We ask at which pressure the bulk modulus of HgSe (zinc blende) reaches 88.4 GPa, within 2.0 GPa, and answer with PBEsol calculations in VASP. Runs are available at 0, 2, 4, 6 and 8 GPa and at no other setting.

A first calculation at 0 GPa gives 51.5 GPa. The opening run at the edge of the range returns a value below the target. That leaves settings on one side only, and 4 GPa comes next, with a result of 70.7 GPa. The last two runs define a straight line that hits the target at about 7.7 GPa. We calculate at the nearest available setting, 8 GPa, which gives 89.0 GPa. This is within the tolerance, so the search ends.